**The mean nearest-neighbour distance of crystals of three elements: a targeted search**

The aim is to find, among 12 crystals of three elements, a crystal whose mean nearest-neighbour distance is 2.2990 Å to within 0.0500 Å. Candidates were calculated one after another using CHGNet 0.3.0 in the chgnet package.

The known mean atomic masses of the candidates are as follows.

\begin{tabular}{lrr}
\hline
candidate & structure & mean atomic mass (u) \\
\hline
Sc3InN4 & R-3m & 38 \\
CsCaBr3 & cubic perovskite & 83 \\
Ce2ZrO6 & P-3m1 & 52 \\
MgZnO2 & P4/mmm & 30 \\
IrWO5 & Amm2 & 65 \\
KTaO3 & cubic perovskite & 54 \\
K3BrCl2 & P-3m1 & 45 \\
HfTiO4 & C2 & 48 \\
MnCdTe2 & Pmmm & 106 \\
TiSi3O8 & P3 & 22 \\
NiWSi & Amm2 & 90 \\
Sn2TeS & P4/mmm & 99 \\
\hline
\end{tabular}

Earlier results for crystals of three elements show that those with a higher mean atomic mass mostly have a larger mean nearest-neighbour distance. This tendency guides the choice of the next candidate.

The value obtained for K3BrCl2, the starting candidate, is 3.3286 Å.

To lower the result, a candidate with a lower mean atomic mass is needed. TiSi3O8, at 22 u, gives 1.6395 Å.

The last two results define a straight line. It reaches the target at a mean atomic mass of about 31 u. Among those left, MgZnO2 is closest, at 30 u, and gives 2.1319 Å.

Linear estimate from the last two points: target at a mean atomic mass of about 33 u. Closest remaining candidate: Sc3InN4, at 38 u. Result: 2.2714 Å.

This is the crystal that was looked for, and the search concludes after four runs.